The biaxial strain in the (010) plane is varied until the volume per atom of PdGe (Pnma), calculated with PET-MAD-S 1.6 in UPET, lies within 0.02 Å³ of 16.05 Å³. The choice is limited to -2, -1, 0, +1 and +2 %, since runs are possible only there.

The first result, at 0 %, is 16.21 Å³. -2 % comes next and gives 16.01 Å³. It was chosen because the value so far is too high and stretching a crystal usually gives it more volume. The runs at -2 % and 0 % lie on either side of the target. At -1 %, between them, the value is 16.11 Å³. The search ends without a match. Settings -2 % and -1 % are neighbours whose results enclose 16.05 Å³, yet both miss the tolerance. The best available is -2 % (16.01 Å³), and interpolating between the two gives about -1.6 %.